## Selecting one of the crystals that contain zirconium by its minimum direct gap

The aim was to find, among 14 crystals that contain zirconium, a crystal whose minimum direct gap is 1.095 eV to within 0.100 eV. Each candidate was calculated separately using r2SCAN+D3(BJ) in the unnamed code. The table below gives the mean nearest-neighbour distance of the candidates, taken from earlier calculations.

```json
[
  {"candidate": "Zr3HfO8", "structure": "P-42m", "mean nearest-neighbour distance (Å)": 2.065},
  {"candidate": "Zr3SnO8", "structure": "Immm", "mean nearest-neighbour distance (Å)": 2.076},
  {"candidate": "ZrHfSn2S8", "structure": "Pm", "mean nearest-neighbour distance (Å)": 2.541},
  {"candidate": "ZrSe2", "structure": "Pca2_1", "mean nearest-neighbour distance (Å)": 2.646},
  {"candidate": "ZrHf3S8", "structure": "P-3m1", "mean nearest-neighbour distance (Å)": 2.542},
  {"candidate": "NaYZr2O6", "structure": "Amm2", "mean nearest-neighbour distance (Å)": 2.081},
  {"candidate": "ZrSe2", "structure": "CdI2 type", "mean nearest-neighbour distance (Å)": 2.688},
  {"candidate": "SrZrSeO2", "structure": "P4/mmm", "mean nearest-neighbour distance (Å)": 2.381},
  {"candidate": "Y2Zr2O7", "structure": "Fd-3m", "mean nearest-neighbour distance (Å)": 2.129},
  {"candidate": "ZrHf2GeO8", "structure": "R3m", "mean nearest-neighbour distance (Å)": 2.105},
  {"candidate": "ZrSO", "structure": "P4/nmm", "mean nearest-neighbour distance (Å)": 2.371},
  {"candidate": "ZrSnS4", "structure": "P2/m", "mean nearest-neighbour distance (Å)": 2.554},
  {"candidate": "ZrTiO4", "structure": "Pmma", "mean nearest-neighbour distance (Å)": 1.980},
  {"candidate": "ZrSnS4", "structure": "P-3m1", "mean nearest-neighbour distance (Å)": 2.566}
]
```

For crystals that contain zirconium, previous results indicate that the mean nearest-neighbour distance and the minimum direct gap tend to move in opposite directions: where the mean nearest-neighbour distance is larger, the minimum direct gap is mostly smaller. This informs the order of candidates.

The first candidate is ZrHfSn2S8, with a calculated minimum direct gap of 1.585 eV.

Since the result is above the target, I chose a crystal with a larger mean nearest-neighbour distance, namely ZrSe2 (Pca2_1) (2.646 Å), which gave 1.096 eV.

That matches the target of 1.095 eV, so this crystal is the one looked for.